The search covers 9 crystals that contain germanium. The goal is an effective hole mass within 0.06 mₑ of 2.58 mₑ, computed with r2SCAN+D3(BJ)-ATM in the unnamed code for one candidate after another. The crystal structures had been relaxed with r2SCAN before these calculations.

The band gap of every candidate is known from earlier calculations and listed below.

<table>
<tr><th>candidate</th><th>band gap (eV)</th></tr>
<tr><td>Ti2SiGeO8 (C2)</td><td>4.58</td></tr>
<tr><td>ScGaSiGeO7 (P1)</td><td>4.65</td></tr>
<tr><td>ZrHf2GeO8 (R3m)</td><td>2.81</td></tr>
<tr><td>Si2Ge3SnN8 (Pm)</td><td>2.74</td></tr>
<tr><td>Mg2SiGeN4 (P2_1)</td><td>4.06</td></tr>
<tr><td>Si3Ge2SnN8 (Pm)</td><td>3.08</td></tr>
<tr><td>Mg2TiGeO6 (C2/m)</td><td>2.68</td></tr>
<tr><td>Ti2SiGeO8 (Immm)</td><td>1.62</td></tr>
<tr><td>Ca4GeN4 (P2_1/c)</td><td>1.84</td></tr>
</table>

Earlier results for crystals that contain germanium show that those with a larger band gap mostly have a larger effective hole mass. This guides the choice.

The first candidate is Si3Ge2SnN8, with an effective hole mass of 1.39 mₑ. The last result is below the target, so Ti2SiGeO8 (C2) follows, whose band gap of 4.58 eV is larger. It yields 2.10 mₑ. The value is too low. Moving to a larger band gap, we take ScGaSiGeO7, whose band gap is 4.65 eV, and obtain 2.99 mₑ. No untried candidate has a band gap between 4.58 eV and 4.65 eV, which is where the results and the search rule place the wanted crystal. The search therefore stops here. Of all results, the one for ScGaSiGeO7 came closest, with 2.99 mₑ.